The task was to determine at which biaxial strain in the (001) plane CaAl2 (cubic Laves) has a volume per atom of 21.170 Å³ to within 0.030 Å³. I answered it with PET-OMAD-S runs in UPET. Only the settings 0, +1, +2 and +3 % are open to me for calculations.

I began with a run at 0 %, which gave 20.897 Å³. So far the result is too low. It is known that stretching a crystal usually gives it more volume. On that basis I continued with +1 %, which gave 21.181 Å³. The result lies within the tolerance of the target, so no further runs are needed. I estimate by interpolation that exactly 21.170 Å³ is reached at about +0.96 %.